Finding a target minimum direct gap among crystals with the wurtzite structure

Question: which of 11 crystals with the wurtzite structure reaches a minimum direct gap of 1.45 eV, within 0.10 eV? Candidates are taken one by one and calculated with HSE06@PBE in GPAW 26.7.0. Before these calculations, the structures had been relaxed with PBEsol. The mean atomic mass of each candidate is already known and is listed below.

| candidate | mean atomic mass (u) |
|---|---|
| AlP | 29.0 |
| CdSe | 95.7 |
| MgTe | 76.0 |
| GaN | 41.9 |
| GaP | 50.3 |
| InP | 72.9 |
| BeS | 20.5 |
| SiSn | 73.4 |
| BP | 20.9 |
| GaSb | 95.7 |
| ZnSe | 72.2 |

The choice is guided by a trend seen earlier for crystals with the wurtzite structure. Those with a higher mean atomic mass mostly show a smaller minimum direct gap.

First calculated: BeS, giving 6.26 eV. Too high, so a higher mean atomic mass is wanted next. CdSe, with 95.7 u, gives 1.45 eV. This crystal is the one that was looked for, so the search stops here.